Choosing the share of Fe replaced by Co at which FeSi (P2_13) attains a required lattice parameter a

At which share of Fe replaced by Co does the lattice parameter a of FeSi (P2_13) reach 4.4021 Å, to within 0.0006 Å? Calculations with MACE-MPA-0 in MACE are used to find out. Only the settings 0, 6.25, 12.5 and 25 % are available for calculation.

The search starts at 0 %. The result there is 4.4135 Å. With the first setting already at the limit of the range and its result too high, every remaining candidate lies on one side. Next in line is 6.25 %, with a result of 4.4105 Å. A straight line through the last two runs reaches the target at about 23.7 %. The nearest available setting is 25 %, which gives 4.4023 Å. That is close enough to the target to count, and the search ends here.